The question was at which biaxial strain in the (100) plane the volume per atom of MoP2 (Cmc2_1) reaches 14.277 Å³, to within 0.040 Å³. I've tried to answer it with r2SCAN+rVV10 calculations in the unnamed plane-wave code. Bear in mind that the only settings available for runs are -2, -1, 0, +1 and +2 %.

A first calculation at 0 % came out at 14.661 Å³. Because stretching a crystal usually gives it more volume, a value that is too high tells you which side of the range to search. I therefore went to -1 % and got 14.459 Å³. A straight line through the last two runs reaches the target at about -1.9 %. The nearest available setting is -2 %, which gave 14.270 Å³. That falls within the tolerance, so no further runs were needed.

I've listed every run below in the order it was carried out.

```json
[
  {"strain (%)": 0, "volume per atom (Å³)": 14.661},
  {"strain (%)": -1, "volume per atom (Å³)": 14.459},
  {"strain (%)": -2, "volume per atom (Å³)": 14.270}
]
```